**Finding the pressure that gives ZrHfS4 (P-3m1) a chosen mean nearest-neighbour distance**

For ZrHfS4 (P-3m1) we are looking for the pressure that gives a mean nearest-neighbour distance of 2.509 Å, with a tolerance of 0.001 Å. The calculations use LDA in ABINIT. The settings we can run are 0, 1, 2 and 4 GPa, and those are the only ones available to us.

We begin at 0 GPa, which gives 2.520 Å. The result is too high. It helps to recall that pressure usually brings the atoms closer together. Following that, we try 2 GPa, which gives 2.509 Å. This result is close enough to the target of 2.509 Å, which ends the search.